### Determination of the biaxial strain in the (110) plane at which InSb (zinc blende) attains a prescribed volume per atom

At which biaxial strain in the (110) plane does the volume per atom of InSb (zinc blende) come to 35.5 Å³, within 0.1 Å³? Calculations with TPSS, carried out in VASP 6.6.1, are used to answer this. Runs are possible at -1.6, -0.8, 0, +0.8 and +1.6 %, and at no intermediate or other setting.

The initial calculation at +1.6 % yields 36.7 Å³. It is known that stretching a crystal usually gives it more volume. As the value so far is too high, the next setting lies on the side this indicates, and the run at +0.8 % gives 36.3 Å³. A straight line through the last two runs reaches the target at about -0.80 %. The nearest available setting is -0.8 %, which gives 35.5 Å³. The result agrees with the target of 35.5 Å³ within the tolerance, so the search is complete after three runs.